The aim was to find the share of Sb replaced by As at which the Young's modulus of Al3GaSb4 (P-43m) reached 80 GPa, within 1 GPa. Calculations with PBEsol in VASP were used. Runs were possible only at 0, 25, 50, 75 and 100 %.

At 100 %, the first run gave 102 GPa. Since the opening run sat at the edge of the available settings and came out too high, only one direction was left to search. 50 % followed and returned 86 GPa. A straight line through the last two runs reached the target at about 31 %. The nearest available setting, 25 %, gave 80 GPa. As this lay within the tolerance, the search stopped here, having used three runs.